The search concerns GeSnO4 (Cmmm) and asks which strain along [001] under uniaxial stress brings its transverse strain to -0.80 %, within 0.08 %. The answer is obtained from rigid-ion Morse calculations in LAMMPS. Calculations are available only at -3, -1.5, +1.5 and +3 %.

The search begins at +1.5 %, where the result is -0.39 %. The value obtained so far is too high. Since a crystal that is stretched in one direction usually shrinks across it, the next setting is +3 %, which gives -0.78 %. This is within the tolerance of the target, and the search ends here.